We want to find the biaxial strain in the (100) plane at which YScInN3 (I4mm) has an in-plane stress of 4.146 GPa, allowing a tolerance of 0.800 GPa. The calculations use r2SCAN in the unnamed code. The calculations are restricted to the following settings: -2, -1, +1 and +2 %.

The first run, at +2 %, gives 7.117 GPa.
Because more stretching needs more tensile stress, a result that is too high tells us which side of the range to try next. We therefore choose +1 % and obtain 3.723 GPa.
The result is close enough to the target of 4.146 GPa, and the search stops after two runs.